**La3YO6 (Pm): choosing the share of La replaced by Lu to obtain a given volume per atom**

We seek the share of La replaced by Lu at which La3YO6 (Pm) attains a volume per atom of 12.65 Å³, within 0.10 Å³, using PBEsol calculations in the unnamed code. Calculations are, however, available only at 0, 33.3, 66.7 and 100 %, so the answer must be drawn from these settings alone.

At 0 %, the calculation yields 15.31 Å³. 66.7 % is taken next, because the first run, made at the outermost setting, returned a value that was too high and so left only one direction open. The value at 66.7 % is 13.60 Å³. The direction was correct and the distance insufficient. A run at 100 %, further along, gives 12.69 Å³. The target of 12.65 Å³ is thereby met to within the tolerance, and the search stops here.

The runs described above are listed in the table below, in the order in which they were carried out.

```
share replaced (%)  volume per atom (Å³)
0                                  15.31
66.7                               13.60
100                                12.69
```